Calculations with PBE in VASP 6.6.1 were used to determine the thickness of a film with (110) faces at which the ionisation energy of LiF (rock salt) reaches 7.188 eV, within 0.004 eV. No settings other than 4.3, 7.2, 10.1 and 12.9 Å were considered in the calculations.

At 12.9 Å, the first run yields 7.197 eV. A value that was too high was obtained in the first run, which used one of the two extreme settings. The remaining candidates all lay on one side, and 7.2 Å was taken next. The result was 7.144 eV. The target lies between the results at 7.2 Å and 12.9 Å, so 10.1 Å, which lies between them, is taken next. It gives 7.187 eV. The deviation from the target is within the tolerance. The search was therefore closed.